Calculations with r2SCAN+D3(BJ) in VASP 6.6.1 serve to locate the pressure at which Pt3TeSe4S (Cm) reaches a volume per atom of 20.406 Å³, within 0.070 Å³. Only the settings 0, 1, 2 and 3 GPa were available for the runs.

Starting at 1 GPa, the calculation gives 20.804 Å³. So far the result is too high, and because pressure lowers the volume per atom, the search moves to 2 GPa. There the calculation gives 20.365 Å³. This is within the tolerance, and the search ends after two runs.